For SiO2 (P1), the biaxial strain in the (001) plane is sought at which the density equals 2.076 g/cm³, within 0.005 g/cm³. Calculations with Vashishta, carried out in LAMMPS, provide the answer. Calculations can be performed only at the following settings: -3.6, -2.4, -1.2 and 0 %.

The search begins at 0 %, where the value obtained is 1.968 g/cm³. The next run uses −2.4 % and gives 2.038 g/cm³. This setting was chosen because the value so far was too low, and stretching a crystal usually lowers its density. A straight line through the last two runs reaches the target at about −3.7 %. The nearest available setting is −3.6 %, which gives 2.076 g/cm³. This result agrees with the target of 2.076 g/cm³ within the tolerance, and the search ends after three runs.